# Search over share of N replaced by C for a given lattice parameter a of HfTi3N4 (P4/mmm)

Aim: find the share of N replaced by C at which the lattice parameter a of HfTi3N4 (P4/mmm) reaches 3.0465 Å, within 0.0005 Å. Calculations with PET-OMAD-S in UPET 0.3.1 answer this. The choice of setting is limited to 0, 6.25, 12.5 and 25 %.

At 6.25 %, the first run gives 3.0444 Å.

This is too low. The direction is not yet known, so a second run is made at 12.5 %. It gives 3.0465 Å.

The result is close enough to the target. No further run is needed.